Setting the strain along [001] under uniaxial stress to reach a chosen band gap in SiO2 (I4_1/amd)

At which strain along [001] under uniaxial stress does the band gap of SiO2 (I4_1/amd) come to 5.907 eV? We accept results within 0.010 eV. The calculations use PBEsol in VASP. The runs are limited to -2, -1, 0, +1 and +2 %.

We start at +1 %. The result is 5.968 eV. This is above the target. We cannot yet tell which way to move. A second run at -1 % gives 6.091 eV. We draw a straight line through the last two results. It meets the target at about +2.0 %. So we run at +2 %, the closest available setting, and get 5.902 eV. This result is within the tolerance. The search took three runs in total.

The table below lists all runs in the order they were made.

| strain (%) | band gap (eV) |
|---|---|
| 1 | 5.968 |
| -1 | 6.091 |
| 2 | 5.902 |